The strain along [010] under uniaxial stress is adjusted until the density of W5Mo2 (Fmmm) lies within 0.01 g/cm³ of 16.58 g/cm³. Each run uses EAM as implemented in LAMMPS. The search is restricted to 0, +1.2, +2.4 and +3.6 %, since runs are possible at these settings alone.

A first calculation is made at 0 %. It yields 16.67 g/cm³. The value obtained so far was too high. It is known that stretching a crystal usually lowers its density. The next run therefore used +1.2 %, on the side this points to. It gave 16.58 g/cm³. The result meets the target of 16.58 g/cm³ within the tolerance. No further run is needed, and the search ends after two runs.